# Finding the strain along [111] under uniaxial stress that gives TiCo3 (Cu3Au type) its target mean nearest-neighbour distance

At which strain along [111] under uniaxial stress does the mean nearest-neighbour distance of TiCo3 (Cu3Au type) hit 2.5019 Å, within 0.0005 Å? We find out by running PBEsol calculations in the unnamed code. For this study, runs are limited to 0, +0.8, +1.6 and +2.4 %, with nothing in between.

The first run, at 0 %, gives 2.5076 Å. Too high at the very first setting, which was already at the edge of the range. So the search can only continue on one side, and +1.6 % is the next stop. It returns 2.5022 Å. The search ends here, since this is within the tolerance. Total: two runs.